# Finding the biaxial strain in the (110) plane at which YRh3B (Pm-3m) reaches a set mean nearest-neighbour distance

Aim of these runs: find the biaxial strain in the (110) plane at which the mean nearest-neighbour distance of YRh3B (Pm-3m) comes to 2.2505 Å within 0.0004 Å. Method: PBEsol, program: VASP. I can only run the calculations at 0, +1.5, +3 and +4.5 %.

Run 1, at 0 %, gives 2.2465 Å.

The value so far is too low. Since stretching a crystal usually moves its atoms apart, I moved to +3 %, which gives 2.2503 Å.

That is inside the tolerance, and I need no further runs.